**Searching crystals that contain titanium for a target shear modulus**

Target: a shear modulus of 29 GPa, within 4 GPa. Candidates: 14 crystals that contain titanium. I calculate them one by one with PBEsol, in VASP 6.6.1. The volume per atom of every candidate is already known from earlier calculations. I list them here.

| candidate | volume per atom (Å³) |
|---|---|
| TiAlIrRu (P4mm) | 13.8 |
| TiAlCuIr (F-43m) | 13.8 |
| K4TiSe4 (P-43m) | 31.9 |
| TiNbAl6 (C2/m) | 15.6 |
| K2Li2HfTiN4 (I-42m) | 16.0 |
| TiRuCN (P4/mmm) | 9.7 |
| TiSnS4 (Imma) | 21.2 |
| Rb2TiCl6 (Fm-3m) | 26.8 |
| TiAs (NiAs type) | 17.1 |
| TiNi2Sn (Heusler) | 13.8 |
| Ti3GaN4 (Pm-3m) | 9.5 |
| TiNbAl2 (I-4m2) | 16.2 |
| NaTiS2 (R-3m) | 17.5 |
| TiTa (Cmmm) | 17.0 |

Earlier results for crystals that contain titanium show that those with a larger volume per atom mostly have a lower shear modulus. I use this to choose candidates. I start with TiAs. Its shear modulus comes out at 69 GPa. Too high. Moving to a larger volume per atom, the next choice is TiSnS4 (21.2 Å³), which yields 26 GPa. That is the crystal sought. I needed two runs to find it.